Calculations with LDA in VASP 6.6.1 are made, candidate by candidate, to find which of 12 crystals that contain aluminium reaches a band gap of 1.06 eV within 0.20 eV.

The table below lists the mean nearest-neighbour distance of each candidate, taken from earlier calculations.

```
candidate   structure  mean nearest-neighbour distance (Å)
Al2In2As3N        R3m                                 2.34
ScAlCu2O4       P-3m1                                 1.86
Sc2AlGa3N6       C2/m                                 2.07
Al7Ni3          Im-3m                                 2.42
LuAlO3            R32                                 1.98
Al4SbAs2P        P3m1                                 2.44
Sc2Al3GaN6       P3m1                                 2.08
LaAlO3           R-3c                                 2.00
Ca2TaAlO6      P4/mmm                                 2.01
Al4Se3S          P3m1                                 2.40
Sc4AlInN6        Cmmm                                 2.15
Al5Pt          I4/mcm                                 2.58
```

Among crystals that contain aluminium, a larger mean nearest-neighbour distance has mostly gone with a smaller band gap in earlier results. The choice of candidate is guided by this. A value of 0.00 eV is calculated for the first candidate, Al5Pt. A smaller mean nearest-neighbour distance is sought because the last value is too low. The candidate Al7Ni3 (2.42 Å) is taken and gives 0.00 eV. As the last value lies below the target, Al2In2As3N, with a smaller mean nearest-neighbour distance of 2.34 Å, follows. It yields 0.00 eV. With the result too low, Sc2Al3GaN6 is calculated next, as its mean nearest-neighbour distance of 2.08 Å is smaller. The value obtained is 0.92 eV. This result is close enough to 1.06 eV, and the crystal is taken as the one sought. In total, four runs were made.